## Biaxial strain in the (001) plane and the strain normal to the plane of ThCu2Sn2 (P4/nmm)

We seek the biaxial strain in the (001) plane at which ThCu2Sn2 (P4/nmm) has a strain normal to the plane of −2.57 %, within 0.30 %. The answer comes from PET-OMat-S calculations in UPET. The available settings are -2, -1, +1 and +2 %. No others can be used.

First, a run at −1 %. It gives 1.38 %. A value that is too high calls for a change of setting. Since a crystal that is stretched in a plane usually gets thinner across it, the change went toward +1 %. This gave −1.28 %. The last two runs suggest, on a straight line, about +2.0 %. So the next run is at +2 %, the nearest setting. It gives −2.55 %. This is close enough to the target of −2.57 %. The search stops here.